### SiGe (P3m1): lattice parameter a controlled by pressure

The aim was to find the pressure for which the lattice parameter a of SiGe (P3m1) equals 3.8302 Å within 0.0040 Å. All runs used PBEsol in the unnamed plane-wave code. Calculations are available only at the following settings: 0, 1.5, 3, 4.5 and 6 GPa.

The first setting, 4.5 GPa, gives a value of 3.8462 Å.

It is known that pressure usually shortens the lattice parameters. As the value so far was too high, the search moved to 6 GPa, where the result was 3.8276 Å. With the target of 3.8302 Å reproduced within the tolerance, the search is complete.